Matching a target band gap within crystals of space group Cmmm

Which of these 12 crystals of space group Cmmm reaches a band gap of 4.1 eV (within 0.1 eV)? We check one candidate after another with HSE06@PBE calculations in GPAW. All geometries were relaxed with PBEsol beforehand.

For each candidate the mean atomic mass is already available:

```
candidate	mean atomic mass (u)
Nb2O5	37.97
RbKAl2F8	27.54
GeTeO4	44.04
TlBiI4	153.49
SiGe3O8	31.16
Na2YSe2F	51.97
SiGe2PbO8	42.38
Mg2AlTlI8	107.93
HfTeO4	61.68
NbBiO4	60.98
HfSiSn2O8	47.67
TlBiCl4	92.53
```

Among crystals of space group Cmmm, a higher mean atomic mass has mostly gone together with a smaller band gap in earlier results, which helps guide the choice here.

The first candidate, NbBiO4, gives 2.7 eV.

The result is below the target, so we move to a lower mean atomic mass and try Nb2O5, at 37.97 u. It gives 3.4 eV.

That is too low. The next candidate, RbKAl2F8, has a lower mean atomic mass (27.54 u) and gives 9.4 eV.

A linear estimate from the last two results points to a mean atomic mass of roughly 36.75 u. The closest remaining candidate is SiGe3O8, at 31.16 u, which gives 4.2 eV.

This crystal meets the target of 4.1 eV within the tolerance, and the search ends.